# Choosing one of the crystals that contain oxygen by its density

I tried to identify which of 9 crystals that contain oxygen has a density matching 4.9 g/cm³ within 0.1 g/cm³. For this I ran PBE calculations in VASP, one candidate at a time.

Before calculating anything, I listed the known mean atomic mass of every candidate.

| candidate | structure | mean atomic mass (u) |
|---|---|---|
| LaAgO3 | P6_3cm | 59 |
| Mg2ZrHfO6 | I4/m | 41 |
| HfWO5 | Pc | 63 |
| Zr3HfO8 | Cmmm | 48 |
| TaBi2SbO8 | Pmmm | 71 |
| CaTiCuO4 | I4mm | 31 |
| YGa2BiO6 | R3 | 53 |
| BaSrCu4O4 | I-4m2 | 54 |
| TlCuO | Cmme | 95 |

My choice was guided by a trend in earlier results for crystals that contain oxygen: those with a higher mean atomic mass mostly also have a higher density.

The first candidate I calculated was TlCuO, and its density came out as 7.5 g/cm³. Since the result was above the target, I moved to a lower mean atomic mass and tried Mg2ZrHfO6 (41 u), which gave 5.5 g/cm³. The value was too high. I therefore picked CaTiCuO4, with a lower mean atomic mass of 31 u, and got 4.6 g/cm³. In the end, the search gave no crystal in the range I needed. My results and the search rule placed the wanted mean atomic mass between 31 u and 41 u, and none of the candidates still open to me has a value there. The nearest result I obtained belongs to CaTiCuO4, with 4.6 g/cm³.